I looked for the biaxial strain in the (001) plane at which CoNi2RuSi8 (P2/m) has a density of 5.071 g/cm³, allowing 0.009 g/cm³ either way, and used PET-OMat-S in UPET 0.3.1 for every run. Runs can be done at -4.5, -3, -1.5 and 0 % and at no other setting.

The search began at -1.5 %, with a result of 5.134 g/cm³.

At this point the result was too high. It is known that stretching a crystal usually lowers its density, and that told me which side to search on. The next setting was 0 %, with a result of 5.075 g/cm³.

Since this lies within the tolerance, no further runs were needed. The search took two runs in total.